Search among crystals that contain magnesium for a target formation energy

Which of 14 crystals that contain magnesium has a formation energy of -1.55 eV/atom, within 0.10 eV/atom? Candidates are run in turn with MACE-MPA-0 in MACE.

Starting point: mean nearest-neighbour distance per candidate, from earlier calculations.

```json
[
  {"candidate": "MgIn2O4 (spinel)", "mean nearest-neighbour distance (Å)": 2.09},
  {"candidate": "MgAl4CdS8 (F-43m)", "mean nearest-neighbour distance (Å)": 2.44},
  {"candidate": "MgTaNbO6 (P-42_1m)", "mean nearest-neighbour distance (Å)": 2.01},
  {"candidate": "MgCu7O8 (Pm)", "mean nearest-neighbour distance (Å)": 1.96},
  {"candidate": "MgZnO2 (Ima2)", "mean nearest-neighbour distance (Å)": 1.99},
  {"candidate": "MgScAu6 (P-6m2)", "mean nearest-neighbour distance (Å)": 2.93},
  {"candidate": "Mg3Se2S (I-4m2)", "mean nearest-neighbour distance (Å)": 2.54},
  {"candidate": "MgSn2PbO6 (P4/mmm)", "mean nearest-neighbour distance (Å)": 2.18},
  {"candidate": "Mg3GaInO6 (R3m)", "mean nearest-neighbour distance (Å)": 1.99},
  {"candidate": "MgHgSi2O6 (R3)", "mean nearest-neighbour distance (Å)": 1.87},
  {"candidate": "Mg2Hf (cubic Laves)", "mean nearest-neighbour distance (Å)": 3.00},
  {"candidate": "BaMgZrTiO6 (F-43m)", "mean nearest-neighbour distance (Å)": 2.16},
  {"candidate": "Mg2Zn2SeS3 (Amm2)", "mean nearest-neighbour distance (Å)": 2.42},
  {"candidate": "Ca2MgGe2Pb (P-4m2)", "mean nearest-neighbour distance (Å)": 2.97}
]
```

Earlier results for crystals that contain magnesium show that those with a larger mean nearest-neighbour distance mostly have a higher formation energy. This guides the choice of candidates. The first candidate is MgHgSi2O6. Its formation energy comes out as -2.26 eV/atom. The value falls short of the target. Next is BaMgZrTiO6, which has a larger mean nearest-neighbour distance (2.16 Å). Result: -2.94 eV/atom. Against the rule of thumb, the result for BaMgZrTiO6 increased the distance to the target. Mean nearest-neighbour distance does not account for everything, so further candidates are calculated. Since the result is below target, Mg3Se2S is chosen for its larger mean nearest-neighbour distance of 2.54 Å. It gives -1.31 eV/atom. By a linear estimate the target corresponds to a mean nearest-neighbour distance of about 2.48 Å. The nearest remaining candidate, MgAl4CdS8 (2.44 Å), gives -1.07 eV/atom. MgAl4CdS8 deviates from the expected trend: its value moved away from the target. Mean nearest-neighbour distance alone does not determine the outcome. Continuing. Since the result is above target, MgSn2PbO6 is chosen for its smaller mean nearest-neighbour distance of 2.18 Å. It gives -1.57 eV/atom. The search ends here with this crystal. Total: five runs.